Calculations with G0W0@PBE in VASP 6.6.1 determine at which pressure the minimum direct gap of CdZnS2 (P-4m2) comes to 2.400 eV within 0.005 eV. A preceding relaxation with PBEsol provides the crystal structures used here. The available settings are limited to 0, 0.5, 1 and 2 GPa.

At 0.5 GPa, the first calculation yields 2.416 eV.

This is too high, and a single run does not show which way to go, so we add a run at 0 GPa. It gives 2.389 eV.

No setting meets the tolerance. The target of 2.400 eV lies between the results for 0 GPa and 0.5 GPa, which are neighbouring settings, but neither result falls within the tolerance. The closer of the two is 0 GPa, with 2.389 eV. A linear interpolation between the two results reaches the target at about 0.20 GPa.